We looked for a crystal with a band gap of 3.74 eV, give or take 0.30 eV, among 10 crystals that contain caesium. Candidates were calculated one by one with PBE0 in VASP. The structures used here come from an earlier relaxation with PBEsol. We already have the mean atomic mass for all candidates, as shown here:

| candidate | structure | mean atomic mass (u) |
|---|---|---|
| CsRbZrF6 | P3m1 | 47.07 |
| CsMg2TlCl6 | P-6m2 | 59.86 |
| CsPbCl3 | Amm2 | 89.29 |
| CsRbGe2Br6 | Pm | 84.31 |
| CsKMnF6 | F-43m | 37.88 |
| CsRbNaScF6 | P4_2/mmc | 40.03 |
| CsRbTlSbCl6 | F-43m | 75.72 |
| CsNaPb2I6 | P4/mmm | 133.17 |
| Cs2RbInF6 | Fm-3m | 58.01 |
| Cs4BrN | P-43m | 104.26 |

For crystals that contain caesium, earlier results point to a rule: a higher mean atomic mass usually means a smaller band gap. That guides the choice of candidates.

We start with CsRbZrF6, which gives 10.03 eV.

The result is above the target, so the next candidate should have a higher mean atomic mass. Cs4BrN, with 104.26 u, comes out at 0.52 eV.

The last two results, joined by a straight line, point to a mean atomic mass near 84.90 u. Of the remaining crystals, CsRbGe2Br6 fits best (84.31 u). Its result is 4.69 eV.

A straight line through the last two results puts the target at a mean atomic mass of about 88.85 u. Of the crystals left, CsPbCl3 comes nearest (89.29 u) and gives 3.65 eV.

That fits, so the search stops with this crystal.